This search covers 13 films with (11-20) faces that contain arsenic. The aim is an electron affinity of 4.344 eV, with a tolerance of 0.030 eV, and the electron affinity is computed with PBE in VASP for one candidate at a time. The crystal structures were relaxed beforehand with PBEsol, a different method from the one used for these values.

Below are the values of band gap for all candidates, as obtained in earlier calculations.

```
candidate          crystal structure    film  band gap (eV)
In3As2P(11-20)                  P3m1   8.5 Å          1.019
Al4GaSbAs4(11-20)                R3m   8.2 Å          0.882
GaAlAs2(11-20)                   R3m  10.1 Å          0.754
Al3AsP2(11-20)                  P3m1   5.9 Å          0.338
Al2GaAs3(11-20)                 P3m1  10.0 Å          0.732
Al2BAs3(11-20)                  P3m1   9.5 Å          0.551
Ga5As4P(11-20)                   R3m   7.9 Å          1.004
AlInAs2(11-20)                   R3m   4.2 Å          1.710
AlGaInAs3(11-20)                P3m1   4.1 Å          1.666
AlIn2As3(11-20)                 P3m1   8.4 Å          1.156
Al2B3As5(11-20)                  R3m   7.2 Å          0.590
GaIn2As3(11-20)                 P3m1   8.4 Å          0.978
BeGeAs2(11-20)                  P3m1   3.8 Å          1.428
```

We let earlier results guide the search. For films with (11-20) faces that contain arsenic, those with a larger band gap have mostly shown a smaller electron affinity.

1. We started with Al2B3As5(11-20), which gives 4.482 eV.
2. The result is above the target, which points to a crystal with a larger band gap. Next is Al2GaAs3(11-20) (0.732 eV), giving 4.447 eV.
3. A straight line through the last two results puts the target at a band gap of about 1.150 eV. Of the remaining candidates, AlIn2As3(11-20) (1.156 eV) comes nearest, and it gives 3.904 eV.
4. A linear estimate from the two most recent results gives a band gap of about 0.812 eV. The nearest remaining crystal is GaAlAs2(11-20), with 0.754 eV, and it gives 4.365 eV.

The result lies close enough to 4.344 eV, which makes this crystal the one we wanted. The search ended after four runs.